Locating a crystal with a specified maximum zone-centre phonon frequency without LO shift among crystals of three elements

The aim is to find, among 12 crystals of three elements, one with a maximum zone-centre phonon frequency without LO shift of 613 cm⁻¹ within 20 cm⁻¹. Candidates are calculated one by one using PBE+D4 in VASP. The mean nearest-neighbour distance of each candidate is known from earlier calculations and is listed below.

```
candidate         structure  mean nearest-neighbour distance (Å)
GaInSe3                 R3m                                 2.51
GaInN2                P-4m2                                 2.02
Zn2TeSe               P-4m2                                 2.52
Li2MgO2               P-3m1                                 1.96
CsLi2Sb             Heusler                                 3.30
CaIn2Si2               P4mm                                 2.78
Al5CuS8               F-43m                                 2.29
RbCdF3     cubic perovskite                                 2.42
In2SeS                P-6m2                                 2.60
NaLi2Sb             Heusler                                 2.93
B2SbAs                P-4m2                                 2.14
BaAg2Se2             I4/mmm                                 2.89
```

The search draws on a trend seen in earlier results for crystals of three elements, where a larger mean nearest-neighbour distance mostly comes with a lower maximum zone-centre phonon frequency without LO shift.

We begin with CaIn2Si2, which gives 332 cm⁻¹. As the value falls short of the target, a crystal with a smaller mean nearest-neighbour distance is chosen next. This is GaInN2, at 2.02 Å, and the result is 612 cm⁻¹. This crystal meets the target of 613 cm⁻¹, which concludes the search after two runs.